Which crystal should we pick? The candidates are 10 crystals that contain lead. The goal is a formation energy of −0.4515 eV/atom, within 0.0700 eV/atom. We compute the formation energy of each candidate separately, with PBE in the unnamed plane-wave code. Each candidate's volume per atom is known from earlier calculations. The table lists them.

\begin{tabular}{lrr}
\hline
candidate & structure & volume per atom (Å³) \\
\hline
ZnPbTeSe & R3m & 34.906 \\
PbGeO3 & R32 & 13.457 \\
Si5PbN8 & Pm & 11.650 \\
CdAuPb8 & C222 & 31.020 \\
ScPb2BiO6 & Amm2 & 15.175 \\
BaMnPbAs & Imm2 & 28.662 \\
HgSnPb4S6 & P-3m1 & 25.759 \\
MgNb2Pb3O9 & P-3m1 & 13.517 \\
ZrHfPb2O6 & Fm-3m & 14.566 \\
MgCuPb2O4 & P4/mmm & 16.750 \\
\hline
\end{tabular}

We can use a trend seen in crystals that contain lead. Those with a larger volume per atom mostly have a higher formation energy.

The first candidate is CdAuPb8. Its formation energy comes out at 0.0160 eV/atom. Too high, so the next pick has a smaller volume per atom. That is BaMnPbAs, at 28.662 Å³, and it comes out at −0.3643 eV/atom. A linear estimate from the last two results points to a volume per atom near 28.121 Å³. The closest remaining candidate is HgSnPb4S6, with 25.759 Å³. Its result is −0.4288 eV/atom. We have found the crystal we were looking for. The search is over.